## Pressure and the Fermi velocity of Al2NiRh (P4/mmm)

The aim was to find the pressure that brings the Fermi velocity of Al2NiRh (P4/mmm) to 4.690 ×10⁵ m/s, within 0.006 ×10⁵ m/s. I calculated it with RPBE in Elk 10.4.9. The structures used here were relaxed beforehand with PBE. The answer has to come from runs at 0, 1.5, 3, 4.5 and 6 GPa, as I cannot run at any other setting.

I started at 1.5 GPa, which gives 4.662 ×10⁵ m/s.

That is too low, and one run does not show which way to go, so I made a second run at 4.5 GPa. It gives 4.719 ×10⁵ m/s.

Taking the last two runs and joining them by a straight line gives about 3.0 GPa for the target. Running 3 GPa, the closest available, gives 4.691 ×10⁵ m/s.

This is within the tolerance, so I ended the search here.